## Finding a target elastic constant C44 among crystals of space group Pm-3m that contain carbon

We search 11 crystals of space group Pm-3m that contain carbon for an elastic constant C44 of 45 GPa, within 6 GPa, running PBEsol in Quantum ESPRESSO 7.5 on a single candidate at each step.

Earlier calculations give the formation energy of each candidate, as listed below.

```
candidate  formation energy (eV/atom)
Hf3TaC4                         -0.96
Sc3AlC                          -0.63
Ti4CN3                          -1.73
Ti3TaC4                         -0.94
MgNi3C                          -0.16
Mg3GaC                           0.14
Mn3InC                          -0.05
Ti3CdC                          -0.52
HfTa3CN3                        -1.21
Zr3TaC4                         -0.89
La3InC                          -0.32
```

For crystals of space group Pm-3m that contain carbon, earlier results indicate that the formation energy and the elastic constant C44 mostly move in opposite directions. The search therefore picks candidates by their formation energy.

The search begins with Ti3CdC. Its elastic constant C44 comes out at 95 GPa.

Since the value is too high, the next choice is Mn3InC, with a higher formation energy of -0.05 eV/atom. The calculation returns 105 GPa.

With Mn3InC, the result moves the wrong way despite the rule of thumb. Other factors besides the formation energy matter, and the search goes on. To bring the result down toward the target, we choose a higher formation energy: Mg3GaC with 0.14 eV/atom, giving 43 GPa.

This meets the target of 45 GPa, and the search stops after three runs.